# Screening of crystals that contain arsenic for band gap

This memo describes a search among 12 crystals that contain arsenic for one with a band gap of 0.59 eV, within 0.04 eV. Candidates are calculated one by one with PBE in FLEUR. The calculations were performed on structures that had been relaxed beforehand with PBEsol.

Each candidate is listed below together with its known mean atomic mass.

| candidate | mean atomic mass (u) |
|---|---|
| Cd2SiGeAs4 (I-4) | 78.15 |
| GaIn2As2P (Cm) | 80.03 |
| NaAsTeSe (R3m) | 76.12 |
| MnNiAs (Pmm2) | 62.85 |
| AlGa2As3 (P3m1) | 65.20 |
| MgHg2AsP (P3m1) | 106.28 |
| ZrAs (P6_3/mmc) | 83.07 |
| Mg6AsP3 (R-3m) | 31.37 |
| GaBSbAs (R3m) | 69.30 |
| Al3AsP2 (I-4m2) | 36.30 |
| TaAs (zinc blende) | 127.94 |
| CaMg2BiAs (P3m1) | 74.52 |

For crystals that contain arsenic, earlier results indicate that the band gap is mostly smaller where the mean atomic mass is higher. This trend is used to select the next candidate.

Starting with MnNiAs, the calculation yields a band gap of 0.00 eV.

The result lies below the target, so Mg6AsP3 is taken next because of its lower mean atomic mass of 31.37 u. It gives 0.56 eV.

The search is therefore complete, with this crystal as the result after two runs.